I searched for the pressure that gives Li2Te (antifluorite) a volume per atom of 20.9 Å³, accepting a deviation of 0.1 Å³. All runs used WC with SIESTA 5.4.2. Runs are possible at 0, 1.5, 3 and 4.5 GPa and at no other settings.

At 0 GPa, the calculation gives 23.0 Å³.

Because pressure lowers the volume per atom, and the current value is too high, the appropriate next step is 3 GPa. The run there gives 20.8 Å³.

The result is within the tolerance, which ends the search after two runs.

Exactly 20.9 Å³ would be expected at about 2.86 GPa, by interpolation between the runs.